Which of 10 crystals of the CdI2 type has a lattice parameter a of 4.69 Å, within 0.04 Å? Each candidate is calculated in turn. The calculations use r2SCAN+rVV10 in VASP.

The table below gives the known mean atomic mass of each candidate.

<table>
<tr><th>candidate</th><th>mean atomic mass (u)</th></tr>
<tr><td>PdS2</td><td>56.8</td></tr>
<tr><td>Te2C</td><td>89.1</td></tr>
<tr><td>RhTe2</td><td>119.4</td></tr>
<tr><td>PdSe2</td><td>88.1</td></tr>
<tr><td>PdO2</td><td>46.1</td></tr>
<tr><td>GeI2</td><td>108.8</td></tr>
<tr><td>BaSn2</td><td>124.9</td></tr>
<tr><td>PtO2</td><td>75.7</td></tr>
<tr><td>CoCl2</td><td>43.3</td></tr>
<tr><td>PdTe2</td><td>120.5</td></tr>
</table>

Among crystals of the CdI2 type, a higher mean atomic mass mostly goes with a larger lattice parameter a. Earlier results show this. The choice of candidate follows from it. The search starts with GeI2. The result is 4.23 Å. That is too low. The next candidate has a higher mean atomic mass. It is PdTe2, with a mean atomic mass of 120.5 u. It gives 4.05 Å. The value for PdTe2 lies further off than before. Other things besides the mean atomic mass matter. The search proceeds. To bring the value up, BaSn2 with a higher mean atomic mass (124.9 u) is calculated next: 4.69 Å. This crystal is the one sought. The search ends.